A target defect formation energy among aluminium vacancies in crystals that contain ruthenium

One at a time, 8 aluminium vacancies in crystals that contain ruthenium are calculated with r2SCAN in VASP 6.6.1 until one shows a defect formation energy of 3.476 eV, within 0.200 eV.

Values of the maximum shift of a host atom for all candidates are available from earlier calculations and appear below.

```
candidate,crystal structure,defect,max. shift of a host atom (Å)
NbAlRu2,Heusler,"Al vacancy, cell of 31 atoms",0.04
Al2Ru,Fddd,"Al vacancy, cell of 23 atoms",0.23
TiNbAl2Ru4,P4/mmm,"Al vacancy (site 1 of 2), cell of 31 atoms",0.04
Al4Ir2Ru2Mo,P3m1,"Al vacancy (next to 1 Ir, 3 Mo and 6 Ru), cell of 35 atoms",1.15
Al3Ru2,I4/mmm,"Al vacancy (next to 9 Al and 5 Ru), cell of 24 atoms",0.20
Al8Cu3Ru,C222,"Al vacancy (next to 11 Al and 4 Cu), cell of 35 atoms",0.12
Al4CuRu,R-3m,"Al vacancy (4-fold site), cell of 23 atoms",0.16
Al4NiRhRu2,Pmm2,"Al vacancy (next to 6 Al, 2 Rh and 6 Ru), cell of 31 atoms",0.07
```

Among aluminium vacancies in crystals that contain ruthenium, a larger maximum shift of a host atom has mostly gone with a lower defect formation energy in earlier results, and this guides the search.

Calculated first, the Al vacancy in Al4NiRhRu2 gives 4.549 eV. Since the result is too high, the next candidate has a larger maximum shift of a host atom. This is the Al vacancy in Al2Ru, at 0.23 Å, and it gives 3.593 eV. The crystal thus meets the target within the tolerance, and the search ended.